### Films with (010) faces: selection by electron affinity

Among 9 films with (010) faces, one with an electron affinity of 3.44 eV (tolerance 0.08 eV) is sought. Candidates are calculated one by one using HSE06@PBE in GPAW. Prior to these calculations, all structures had been relaxed with r2SCAN. The candidates and their band gaps, as obtained in earlier calculations, are listed here.

| candidate | crystal structure | film | band gap (eV) |
|---|---|---|---|
| AlGaAsP(010) | Cm | 17.7 Å | 1.695 |
| ZnSiAsP(010) | Cc | 7.7 Å | 1.423 |
| TaNbO5(010) | P2_1/m | 7.7 Å | 4.399 |
| GaIn2P3(010) | Imm2 | 18.2 Å | 1.695 |
| CaCl2(010) | Pnnm | 16.2 Å | 6.844 |
| KCSN(010) | Pbcm | 16.4 Å | 5.341 |
| Sr3P4(010) | Fdd2 | 12.9 Å | 1.581 |
| MgZnO2(010) | Cm | 4.9 Å | 3.864 |
| ZrHfSe4(010) | P2_1/m | 4.0 Å | 2.691 |

For films with (010) faces, earlier results link a larger band gap to a mostly smaller electron affinity. The next candidate is chosen on that basis.

The search begins with CaCl2(010), for which the result is 1.98 eV. The value falls short of the target. Next is MgZnO2(010), which has a smaller band gap (3.864 eV). Result: 3.15 eV. Linear estimate from the last two points: band gap about 3.125 eV. The closest remaining candidate is ZrHfSe4(010), at 2.691 eV, which yields 3.78 eV. Search stopped. Judging by the results and the rule that guided the search, the band gap of the wanted crystal should lie between 2.691 eV and 3.864 eV. None of the candidates left untried has a band gap in that range. The closest result came from MgZnO2(010), at 3.15 eV. In total, three runs were made.